Which of 10 crystals of three elements has a product of resistivity and mean free path of 27.069 ×10⁻¹⁶ Ω m², within 1.000 ×10⁻¹⁶ Ω m²? The product of resistivity and mean free path is computed one candidate at a time with rev-vdW-DF2 in VASP.

Earlier calculations give the volume per atom of each candidate:

| candidate | volume per atom (Å³) |
|---|---|
| TiPdTe4 (P-3m1) | 26.2 |
| ZrMoTe4 (P-6m2) | 27.5 |
| ZnNiSb (half-Heusler) | 17.3 |
| InNiSb (half-Heusler) | 20.4 |
| ZrPdTe4 (P-3m1) | 27.5 |
| NaAl2As2 (R-3m) | 22.4 |
| ZrTaC2 (P4/mmm) | 11.9 |
| NaSn2As2 (R-3m) | 26.2 |
| NaMg2As2 (R-3m) | 23.4 |
| HfPdTe4 (P-3m1) | 27.6 |

Going by past results for crystals of three elements, those with a larger volume per atom mostly show a larger product of resistivity and mean free path, and the candidate is chosen accordingly. The first candidate is NaSn2As2, with a product of resistivity and mean free path of 32.126 ×10⁻¹⁶ Ω m². Too high. A smaller volume per atom should help, so NaMg2As2 (23.4 Å³) comes next and yields 27.514 ×10⁻¹⁶ Ω m². This crystal fits, so the search stops.